Using PBEsol in the unnamed code, we look for the biaxial strain in the (111) plane at which the strain normal to the plane of PbS (rock salt) equals -2.2 % to within 0.2 %. Keep in mind that calculations are available only at -2, -1, +1 and +2 %, so the answer has to be one of these settings.

Starting at +1 %, we find -1.1 %. So far the result is too high. Recall that a crystal that is stretched in a plane usually gets thinner across it. Following that, we try +2 % next and obtain -2.3 %.

The target is met within the tolerance, and the search is complete. Interpolated between the runs we made, the setting for exactly -2.2 % is about +1.92 %.